# Finding the right pressure for a chosen volume per atom in GaCuO2 (R-3m)

The aim is to find the pressure that gives GaCuO2 (R-3m) a volume per atom of 10.30 Å³, within 0.03 Å³. This is worked out with a series of calculations using PET-OMAD-S in UPET. Results can be obtained for 0, 2.5, 5 and 10 GPa and nothing in between.

The first run, at 5 GPa, gives 10.58 Å³.

With the current value too high, we can use a simple physical fact. Pressure lowers the volume per atom. Following this, the search moves to 10 GPa and obtains 10.30 Å³. That is within the tolerance, so the search ends here after two runs.